### Searching crystals that contain nitrogen for a set elastic constant C44

Which of 8 crystals that contain nitrogen had an elastic constant C44 of 199.5 GPa, within 5.0 GPa? We calculated one candidate after another with r2SCAN in the unnamed plane-wave code.

Earlier calculations had given the formation energy for every candidate, as listed below.

| candidate | structure | formation energy (eV/atom) |
|---|---|---|
| Zn2GaPN4 | I-4 | -0.59 |
| TaMoN2 | P-6m2 | -0.82 |
| Y3InN | Pm-3m | -1.20 |
| NbMoN2 | P-6m2 | -0.84 |
| WMoN2 | P-6m2 | -0.30 |
| Ga2In5N7 | R3m | -0.18 |
| VMoN2 | P-6m2 | -0.90 |
| In3AsN2 | I-4m2 | -0.02 |

We relied on a trend seen earlier for crystals that contain nitrogen, where those with a higher formation energy mostly had a lower elastic constant C44.

The search began with Zn2GaPN4, at 155.8 GPa.

Since the result was too low, we chose VMoN2, with a lower formation energy of -0.90 eV/atom. It gave 198.5 GPa.

With this result the crystal was identified, and the search was complete.